## Setting the biaxial strain in the (001) plane to reach a chosen band gap in AlIn3N4 (Pc)

The task is to set the biaxial strain in the (001) plane so that the band gap of AlIn3N4 (Pc) is 0.38 eV, give or take 0.02 eV. We use PBEsol calculations in Quantum ESPRESSO. The runs are limited to -1, 0, +1 and +2 %.

The first result, at +2 %, is 0.22 eV. The search started at one end of the range, and the result was too low. That leaves only the settings on one side. I chose +1 % for the next run. The result was 0.32 eV. The last two runs give a linear estimate of about +0.4 %. The nearest available setting is 0 %. It gives 0.43 eV. The settings 0 % and +1 % are neighbours. The target of 0.38 eV lies between their results. Neither result is within the tolerance. The closest one is 0 %, with 0.43 eV. A straight line between the two results reaches the target at about +0.5 %.